Selecting from gallium-doped crystals by maximum gap near the Fermi level

This record asks which of 12 gallium-doped crystals has a maximum gap near the Fermi level of 3.685 eV, to within 0.100 eV. The maximum gap near the Fermi level is calculated for one candidate at a time with PBE in VASP 6.6.1. Previous calculations supply the distance to the site's neighbours of each candidate, shown in the table that follows.

```
candidate  crystal structure                                                                 defect  mean distance to neighbours (Å)
HfTiSi2C4               P3m1                                             Ga-doped, cell of 32 atoms                           2.0876
AlCuS2                 I-42d                                             Ga-doped, cell of 32 atoms                           2.3150
AlInCdO4                Imma                                             Ga-doped, cell of 28 atoms                           1.9774
Al2O3                    R3m                                             Ga-doped, cell of 35 atoms                           1.9035
Mg3ZnO4               P4/mmm                                             Ga-doped, cell of 32 atoms                           2.1019
ZrHfGe2O8                I-4                                             Ga-doped, cell of 24 atoms                           1.8811
SnC                 wurtzite  Ga-doped, −0.75% biaxial strain in the (0001) plane, cell of 36 atoms                           2.0925
HfGeSn2O8               Cmm2                                             Ga-doped, cell of 24 atoms                           2.0376
AlCuO2              P6_3/mmc                                             Ga-doped, cell of 32 atoms                           1.9917
MgCdTe2                  R3m                                             Ga-doped, cell of 28 atoms                           2.8192
ScAlIn2O6                 R3                                             Ga-doped, cell of 40 atoms                           2.0330
MgTe                wurtzite                                             Ga-doped, cell of 36 atoms                           2.8537
```

Earlier work on gallium-doped crystals suggests that their distances to the site's neighbours and maximum gaps near the Fermi level mostly move in opposite directions, a larger distance to the site's neighbours going with a smaller maximum gap near the Fermi level. That guided the selection here.

Ga-doped MgCdTe2 is calculated first and gives 0.899 eV. To bring the value up, a candidate with a smaller distance to the site's neighbours is needed. Ga-doped Al2O3, whose distance to the site's neighbours is 1.9035 Å, gives 3.719 eV. This crystal meets the target within the tolerance, and the search finished after two runs.